Exercise: at which share of Cu replaced by Au does the transverse speed of sound of YCu (CsCl type) reach 2.5 km/s, within 0.1 km/s? We answer this with calculations using PBEsol in VASP. A calculation is possible at 0, 33.3, 66.7 and 100 %, but at no other setting.

The first run is at 100 %. It gives 1.8 km/s.
Since the first run sits at the end of the range and gives a value that is too low, only one direction is open. We try 66.7 %. This gives 2.0 km/s.
The last step went the right way, but not far enough. So the next run is at 33.3 %, further on. It gives 2.2 km/s.
We moved in the right direction but fell short. We go on to 0 %. The result is 2.5 km/s.
This is within the tolerance, so the search ends.

The table below lists all runs described above, in the order in which they were made.

| share replaced (%) | transverse speed of sound (km/s) |
|---|---|
| 100 | 1.8 |
| 66.7 | 2.0 |
| 33.3 | 2.2 |
| 0 | 2.5 |